## Adjustment of the biaxial strain in the (111) plane for a chosen volume per atom of ScRu (CsCl type)

This section determines the biaxial strain in the (111) plane at which ScRu (CsCl type) has a volume per atom of 16.218 Å³, to within 0.020 Å³, using PBEsol calculations in VASP. I could run the calculations only at the following settings: 0, +1, +2 and +3 %.

The first run, at +3 %, gave 16.384 Å³. It is known that stretching a crystal usually gives it more volume. Because the current value was too high, this pointed to +1 % as the next setting, and the run there gave 16.064 Å³. The last two runs, joined by a straight line, point to about +2.0 %. I therefore calculated at +2 % and obtained 16.221 Å³. The result meets the target of 16.218 Å³ within the tolerance, which ended the search after three runs.